One at a time, candidates from 10 crystals that contain gallium are calculated with PET-MAD-S 1.6+D3(BJ) in UPET, until one shows a formation energy of -0.40 eV/atom within 0.04 eV/atom. The table below lists the volume per atom of every candidate, taken from earlier calculations.

| candidate | volume per atom (Å³) |
|---|---|
| AlGa4N5 (I-4) | 11.08 |
| Ga2InAs3 (Cm) | 24.30 |
| Al4GaN5 (R3m) | 10.53 |
| AlGa2BN4 (Amm2) | 9.58 |
| Ga2InN3 (P3m1) | 12.62 |
| AlGa6InAs4P4 (P1) | 21.84 |
| Ga2InSb3 (Cm) | 30.40 |
| Ga2InP3 (Cm) | 21.70 |
| Ga7InSb8 (P3m1) | 29.15 |
| Sc2Al2GaInN6 (C2) | 10.11 |

Earlier results for crystals that contain gallium show that those with a larger volume per atom mostly have a higher formation energy. This guides the choice of the next candidate.

First, Al4GaN5 is calculated. Its formation energy is -1.49 eV/atom. To bring the value up, a crystal with a larger volume per atom is chosen: Ga2InSb3, at 30.40 Å³. It gives -0.18 eV/atom. Joining the last two results with a straight line points to a volume per atom of roughly 27.06 Å³. Of those left, Ga7InSb8, at 29.15 Å³, is nearest. It gives -0.19 eV/atom. The result is above the target. The next candidate, Ga2InAs3, has a smaller volume per atom of 24.30 Å³ and gives -0.38 eV/atom. This is the crystal the search was looking for, found after four runs.